One candidate at a time, r2SCAN runs in Quantum ESPRESSO look for a crystal among 9 crystals of space group P3m1 with a maximum atomic spin moment of 0.770 μB, within 0.060 μB. All crystal structures had been relaxed with another method, PBEsol, before these runs. From earlier calculations, the candidates have the following densities of states near the Fermi level:

| candidate | DOS within 0.2 eV of the Fermi level (states/eV per atom) |
|---|---|
| VSiC2 | 0.27 |
| AlCo3Cu4 | 0.45 |
| ZrVCN | 0.39 |
| ZnCd2CuO4 | 0.33 |
| Co7Rh3 | 0.84 |
| Co3Cu4Pt | 0.46 |
| TiVCN | 0.41 |
| VFeC | 0.61 |
| TaNbCrN3 | 0.37 |

For crystals of space group P3m1, earlier results suggest that the maximum atomic spin moment is mostly larger where the density of states near the Fermi level is higher, so the choice follows the density of states near the Fermi level.

1. The search starts with Co3Cu4Pt, which gives 2.027 μB.
2. This is too high. The next candidate should have a lower density of states near the Fermi level. VSiC2, at 0.27 states/eV per atom, gives 0.788 μB.

This is the crystal that was wanted, and the search ends.